For Ti2O (CdI2 type), the share of Ti replaced by V is sought that gives a density of states near the Fermi level of 0.43 states/eV per atom, with a tolerance of 0.01 states/eV per atom. All runs use PBE in VASP. The available settings are limited to 0, 5.56, 12.5 and 25 %, and each run uses one of these.

At 5.56 % the first result is 0.46 states/eV per atom. The result lies above the target. A single run cannot indicate the direction of change, so a second is made at 0 %, returning 0.43 states/eV per atom. With this result inside the tolerance, the search is concluded.